Let's find a crystal among 13 crystals of space group Immm whose formation energy is -2.47 eV/atom, within 0.09 eV/atom. We run ABINIT with PBEsol on one candidate at a time. The table below gives the mean atomic mass of each candidate, which we know in advance.

```
candidate  mean atomic mass (u)
K2PdO2                       43
HfTaSi2                     104
Si2SnCO8                     26
TiSi2SnO8                    29
NbVSi2                       50
ZrTaSi2                      82
Al2InN3                      35
TaPd2                       131
Ta2NbC3                      82
TiTaSi2                      71
Sc3Al2N5                     26
TiSi2GeO8                    25
Ta2CrC3                      75
```

To choose the next candidate, we lean on earlier results for crystals of space group Immm, which show that those with a higher mean atomic mass mostly have a higher formation energy.

Our first choice is NbVSi2, and we get -0.37 eV/atom.

The result exceeds the target. The next choice, Si2SnCO8, has a lower mean atomic mass of 26 u and gives -1.51 eV/atom.

The result exceeds the target, so a lower mean atomic mass is needed. TiSi2GeO8 has 25 u and gives -2.56 eV/atom.

That matches the target of -2.47 eV/atom, and we can stop after three runs.